Among 9 films that contain germanium, one with a surface energy of 1.008 J/m² is wanted. Results within 0.050 J/m² count as a match. The surface energy comes from PBE+D3 calculations in CP2K 2026.2, done for one candidate after another.

The table below lists the mean nearest-neighbour distance of each candidate. These values come from earlier calculations.

| candidate | crystal structure | film | mean nearest-neighbour distance (Å) |
|---|---|---|---|
| Ge3N4(0001) | P6_3/m | 4.6 Å | 1.8059 |
| GeSnO4(010) | Cmmm | 6.6 Å | 1.9473 |
| BaGeF6(11-20) | R-3m | 7.5 Å | 1.9579 |
| Ge2SnPb(11-20) | P3m1 | 4.5 Å | 2.7006 |
| Si2GeSnC2(11-20) | P3m1 | 5.3 Å | 1.9758 |
| Si2Ge3C(100) | Imm2 | 5.4 Å | 2.1508 |
| Ge5Pb(001) | C2/m | 9.8 Å | 2.5593 |
| SiGeO4(010) | Pc | 10.2 Å | 1.6547 |
| GeO2(001) | I4_1/amd | 4.6 Å | 1.9398 |

We use a trend to guide the search. For films that contain germanium, earlier results link a larger mean nearest-neighbour distance to a lower surface energy in most cases.

1. I started with Si2GeSnC2(11-20). The calculation gives 1.100 J/m².
2. This result is too high. So the next candidate should have a larger mean nearest-neighbour distance. I chose Si2Ge3C(100), with a mean nearest-neighbour distance of 2.1508 Å. It gives 0.979 J/m².

The target is met by Si2Ge3C(100), with 0.979 J/m². It took two runs to get there.